At which shear strain between [100] and [001] does Li2CdSiTe4 (I-4) attain a band gap of 1.51 eV (tolerance 0.01 eV)? This is addressed with PBEsol calculations performed in VASP 6.6.1. The calculations used structures relaxed at the PBE level. Calculations are available only at the following settings: 0, +2.25, +4.5 and +6.75 %.

At 0 %, the initial calculation yields 1.62 eV.

An extreme setting was tried first. Its result was too high, which leaves only the settings on one side of it. Of these, +2.25 % is run next and gives 1.58 eV.

From a straight line through the last two runs, the target lies at about +6.2 %. The run at +6.75 %, the closest available setting, gives 1.42 eV.

A straight line through the last two runs reaches the target at about +4.2 %. The nearest available setting, +4.5 %, gives 1.51 eV.

The target of 1.51 eV is thus reached within tolerance after four runs.